Among 10 elemental crystals, which one comes to an elastic constant C11 of 129.9 GPa, within 20.0 GPa? To find out, vdW-DF-cx calculations are run in SIESTA, one crystal at a time.

The mean nearest-neighbour distance of each candidate is known from earlier calculations:

| candidate | mean nearest-neighbour distance (Å) |
|---|---|
| Si (Pm-3m) | 2.5413 |
| S (Pm-3m) | 2.5744 |
| Sn (P6_3/mmc) | 2.8527 |
| Co (fcc) | 2.4596 |
| Al (fcc) | 2.8520 |
| W (bcc) | 2.7429 |
| Au (bcc) | 2.8334 |
| Ir (fcc) | 2.7177 |
| Ag (bcc) | 2.8136 |
| Si (P6_3/mmc) | 2.3698 |

Earlier results for elemental crystals show that those with a larger mean nearest-neighbour distance mostly have a lower elastic constant C11. This guides the choice of the next candidate. The search begins with Si (P6_3/mmc), whose elastic constant C11 is 175.5 GPa. Since the value lies above the target, we take Co, whose mean nearest-neighbour distance is larger at 2.4596 Å. Its result is 312.9 GPa. The calculation for Co moved away from the target. The mean nearest-neighbour distance does not decide everything, and the search continues from here. Since the value lies above the target, we take S, whose mean nearest-neighbour distance is larger at 2.5744 Å. Its result is 144.3 GPa. The calculation for S gives 144.3 GPa, which meets the target. This took three runs.